The search for a given Young's modulus among crystals that contain tin

The aim is to identify which of 10 crystals that contain tin has a Young's modulus of 104 GPa, to within 7 GPa. The Young's modulus is calculated with SevenNet-0 in SevenNet 0.13.0, one candidate at a time. The following table lists the mean nearest-neighbour distance of the candidates, taken from earlier calculations.

```
candidate,mean nearest-neighbour distance (Å)
Ge5SnPb4 (I-4m2),2.77
Ba3RuSn2O9 (P-3m1),2.24
Ba2NbSnO6 (P4/mmm),2.25
Si2GeSnO8 (Pm),1.85
TiSnS4 (Imma),2.47
Mg2HfSnO6 (R3),2.05
GeSn5N8 (Pm),2.00
AgAu2Sn3 (R-3c),2.89
Sn6Te5Se (C2/m),3.11
TiSnSO2 (P4/mmm),2.22
```

In selecting candidates, use is made of the observation, based on earlier results for crystals that contain tin, that a larger mean nearest-neighbour distance is mostly associated with a lower Young's modulus.

Starting with Ba3RuSn2O9, the calculated Young's modulus is 179 GPa.

This value is too high, so a crystal with a larger mean nearest-neighbour distance is considered next: TiSnS4, whose mean nearest-neighbour distance is 2.47 Å. It gives 45 GPa.

The straight line defined by the last two results reaches the target at a mean nearest-neighbour distance of approximately 2.37 Å. The next calculation is therefore made for Ba2NbSnO6, whose mean nearest-neighbour distance of 2.25 Å is closest, and gives 178 GPa.

None of the untried candidates has a mean nearest-neighbour distance between 2.25 Å and 2.47 Å, which is the range that the results and the guiding rule indicate for the wanted crystal. The search is therefore closed without a result. The nearest value obtained was 45 GPa, for TiSnS4.